Task: among 11 films that contain yttrium, find one with a surface energy of 1.05 J/m² ± 0.06 J/m². Each candidate is calculated separately with PET-OMat-S in UPET 0.3.1.

Previous calculations provide the mean nearest-neighbour distance for each candidate, shown in the table.

| candidate | crystal structure | film | mean nearest-neighbour distance (Å) |
|---|---|---|---|
| Y4InN5(010) | Immm | 9.7 Å | 2.352 |
| YB6(111) | Pm-3m | 4.7 Å | 1.782 |
| YB12(001) | Fm-3m | 7.5 Å | 1.760 |
| YAuGe(11-20) | P6_3mc | 8.9 Å | 2.697 |
| YNbPd(110) | I4mm | 6.8 Å | 2.737 |
| YAl4N5(100) | C2/m | 8.7 Å | 1.973 |
| YCoIrSi2(100) | I-4m2 | 7.9 Å | 2.444 |
| YSc2In2N5(110) | I4mm | 9.4 Å | 2.247 |
| YScInN3(100) | C2/m | 14.7 Å | 2.216 |
| YOF(100) | P4/nmm | 7.6 Å | 2.192 |
| YCo2B2(101) | I4/mmm | 10.0 Å | 2.126 |

Earlier results for films that contain yttrium show that those with a larger mean nearest-neighbour distance mostly have a lower surface energy. This guides the choice of candidates.

1. YScInN3(100) comes first and gives 2.10 J/m².
2. Too high, so next comes a crystal with a larger mean nearest-neighbour distance: YAuGe(11-20), at 2.697 Å. It gives 1.16 J/m².
3. The result is above the target. We move to a larger mean nearest-neighbour distance and take YNbPd(110) (2.737 Å), which gives 1.02 J/m².

That is the crystal sought. Search complete after three runs.